The pressure at which VReTe3S (P3m1) reaches the wanted lattice parameter c

To find the pressure that gives VReTe3S (P3m1) a lattice parameter c of 12.6990 Å (within 0.0200 Å), I ran VASP 6.6.1 with r2SCAN+D3(BJ) at several settings. Keep in mind that the settings are limited to 0, 1, 2, 3 and 4 GPa.

The starting point was 0 GPa, which gave 12.9544 Å.

So far the value is too high. Since pressure usually shortens the lattice parameters, the next setting should be 1 GPa. It gives 12.8415 Å.

From the last two runs, a linear estimate gives roughly 2.3 GPa. So I ran 2 GPa, the nearest setting. That gave 12.7559 Å.

A linear estimate from the last two runs puts the target near 2.7 GPa. I used 3 GPa, the closest setting available. The result was 12.6890 Å.

This lies within the tolerance of the target. The search took four runs.